The density of states near the Fermi level is to be calculated with PBE in GPAW 26.7.0, one crystal at a time, until one of 11 films that contain zirconium is found with a value of 0.52 states/eV per atom, within 0.02 states/eV per atom.

Before the search starts, the mean nearest-neighbour distance of the candidates is already available from earlier calculations. The values are collected here.

```
candidate        crystal structure                     film  mean nearest-neighbour distance (Å)
Zr2Ta3C5(001)                    –  11 Å, Zr at the surface                                 2.23
ZrAl3(100)                  I4/mmm                    6.0 Å                                 2.84
CaZrGa2Pb2(010)               Amm2                    8.7 Å                                 2.90
ZrTiGe2(010)                  Amm2                    7.7 Å                                 2.70
Zr2CN(11-20)                  R-3m                    8.2 Å                                 2.21
ZrTiC2(110)                 P4/mmm                    6.8 Å                                 2.20
LuZrSb(100)                 I4/mmm                    4.3 Å                                 3.03
ZrHf2C3(10-10)               P-3m1                    8.6 Å                                 2.20
ZrSn2(010)                    Fddd                    7.3 Å                                 2.97
ZrMoTe8(100)                  P422                    6.6 Å                                 2.80
ZrSi2(001)                    Cmcm                    5.5 Å                                 2.54
```

For films that contain zirconium, earlier results suggest that the mean nearest-neighbour distance and the density of states near the Fermi level mostly rise together. Candidates with a larger mean nearest-neighbour distance are therefore expected to have a higher density of states near the Fermi level.

The first run is for ZrAl3(100) and gives 0.72 states/eV per atom.

Because the last result exceeds the target, ZrTiGe2(010) is taken next for its smaller mean nearest-neighbour distance of 2.70 Å. Its result is 0.79 states/eV per atom.

This runs against the rule of thumb: the result for ZrTiGe2(010) lies further from the target. The mean nearest-neighbour distance is therefore not the only thing that matters, and the search proceeds. Because the last result exceeds the target, ZrSi2(001) is taken next for its smaller mean nearest-neighbour distance of 2.54 Å. Its result is 0.52 states/eV per atom.

The result matches the target of 0.52 states/eV per atom within the tolerance, and this crystal is the one sought. The search ends after three runs.